## Search over strain along [1-100] under uniaxial stress for a target density of GaInSb2 (P3m1)

This search looks for the strain along [1-100] under uniaxial stress at which GaInSb2 (P3m1) reaches a density of 5.33 g/cm³, within 0.01 g/cm³. I ran the calculations with PBE in CP2K. Only the settings -3, -1.5, 0 and +3 % are open to me for calculations.

I began with a run at 0 %, which gave 5.28 g/cm³. So far the result is too low. It is known that stretching a crystal usually lowers its density. On that basis I continued with −3 %, which gave 5.37 g/cm³. From a straight line through the last two runs I expected the target near −1.7 %. The run at −1.5 %, the nearest setting, gave 5.32 g/cm³. With 5.32 g/cm³ at −1.5 %, the target of 5.33 g/cm³ is met after three runs.